A mean nearest-neighbour distance of 2.441 Å, within 0.002 Å, was sought for TaGaNi3Cu3 (Pmmm) by varying the pressure. All runs were performed with PBEsol in Quantum ESPRESSO. Runs are restricted to the settings 0, 4, 8 and 12 GPa.

The calculation at 0 GPa, the first of the series, gave 2.487 Å. The result up to this point was too high. This, together with the fact that pressure usually brings the atoms closer together, led to 4 GPa being calculated next, and 2.470 Å was obtained.

A straight line through the last two runs reaches the target at about 10.8 GPa. The nearest available setting, 12 GPa, gave 2.441 Å. This result is within the tolerance, so the search was concluded.